The question is at which pressure the lattice parameter a of CaSn2PbO6 (Pmm2) reaches 3.956 Å, within 0.004 Å. Calculations with PET-MAD-S 1.6 in UPET answer it. Runs are available only at 0, 3, 6 and 12 GPa.

The search starts at 0 GPa. The result is 4.043 Å. So far the result is too high. Because pressure usually shortens the lattice parameters, the search moved to 3 GPa. That run gave 4.018 Å. A straight line through the last two results meets the target near 10.4 GPa. The run at 12 GPa gives 3.957 Å. This is within the tolerance of the target, so the search stops.

The following table gives every run from the text above. The rows follow the order of the runs.

```
pressure (GPa)  a (Å)
0               4.043
3               4.018
12              3.957
```